The task: find the pressure at which SrAg2Si2 (I4/mmm) has a change in volume per atom of -4.902 %, to within 0.200 %. Each run is a PBE calculation in VASP. The choice is limited to 1, 2, 3 and 4 GPa, the only settings at which runs can be made.

Start with 2 GPa: the result is -2.587 %. That is too high, and one run does not show which way to go, so we try 1 GPa. It gives -1.343 %.

Draw a straight line through the last two results: it hits the target near 3.9 GPa. The nearest setting we can use is 4 GPa, and it gives -4.832 %. This is within the tolerance, so the search stops here.